Among 8 crystals that contain fluorine, we look for one with a heat capacity at 300 K of 19 J/(K·mol of atoms), within 1 J/(K·mol of atoms). The heat capacity at 300 K is calculated with PBEsol using VASP, for one candidate after another. For each candidate, the volume per atom is known from earlier calculations:

```
candidate  structure  volume per atom (Å³)
GaF3            R-3c                 11.72
SrZnPF        P4/nmm                 17.71
BaBrF         P4/nmm                 24.85
LiHF2           R-3m                  8.41
BeF2          P3_121                 11.25
AlGaF6           R-3                 11.33
Sr3CaF8        Pm-3m                 15.31
PbClF         P4/nmm                 19.79
```

The choice is guided by earlier results for crystals that contain fluorine. In these, a larger volume per atom mostly comes with a higher heat capacity at 300 K. For the first candidate, BeF2, the heat capacity at 300 K is 17 J/(K·mol of atoms). That is too low, so the next candidate should have a larger volume per atom: Sr3CaF8, at 15.31 Å³. It gives 23 J/(K·mol of atoms). Joining the last two results with a straight line points to a volume per atom near 12.60 Å³. The closest remaining candidate is GaF3, at 11.72 Å³, which yields 21 J/(K·mol of atoms). This is above the target. A smaller volume per atom should help. AlGaF6 has a volume per atom of 11.33 Å³, and its result is 20 J/(K·mol of atoms). With this result the search ends: this crystal is the one that was looked for.